# Search over pressure for a set lattice parameter a of Nb2AsP (Pc)

Nb2AsP (Pc): which pressure gives a lattice parameter a of 4.801 Å, to within 0.004 Å? Calculations with PBE in VASP should answer this. Only 0, 3, 6 and 12 GPa can be run, and nothing else is available.

The first calculation, at 0 GPa, comes out at 4.823 Å. 6 GPa next, because the value is too high and pressure usually shortens the lattice parameters. Result: 4.780 Å. Drawing a straight line through the last two points puts the target near 3.1 GPa. The closest setting on offer is 3 GPa. Result: 4.801 Å. This is close enough to 4.801 Å, so the search ends here, after three runs.

For reference, the full list of runs, in the sequence they were done:

| pressure (GPa) | a (Å) |
|---|---|
| 0 | 4.823 |
| 6 | 4.780 |
| 3 | 4.801 |